Searching crystals that contain aluminium for a given elastic constant C11

Which of 9 crystals that contain aluminium has an elastic constant C11 of 117.0 GPa, within 3.0 GPa? We calculate the elastic constant C11 with PET-OMat-S in UPET 0.3.1, one candidate at a time.

The starting point is the formation energy of each candidate, which earlier calculations supply as follows.

```
candidate,structure,formation energy (eV/atom)
Zn2AlAgS4,I-42m,-0.7868
AlGa6As4P3,R3m,-0.3821
AlGa3SbAs3,P3m1,-0.2618
Al3Sb2As,P-4m2,-0.2326
GaAlAs2,P4/mmm,-0.0940
Al3NiCu,I4mm,-0.3037
LiAlGe,I4_1md,-0.0497
TaAl4Co,R-3m,0.0314
AlB2PN2,P3m1,-0.6318
```

The choice of the next candidate follows a trend seen in earlier results for crystals that contain aluminium: a higher formation energy mostly comes with a lower elastic constant C11.

We take AlB2PN2 first and obtain an elastic constant C11 of 306.6 GPa. Too high a value calls for a higher formation energy. With 0.0314 eV/atom, TaAl4Co fits, and its calculation yields 77.4 GPa. Drawing a straight line through the two latest results, we expect the target at a formation energy of roughly -0.0832 eV/atom. GaAlAs2, with -0.0940 eV/atom, lies nearest among the rest. It yields 117.1 GPa. This is the crystal the search looks for, and the search ends after three runs.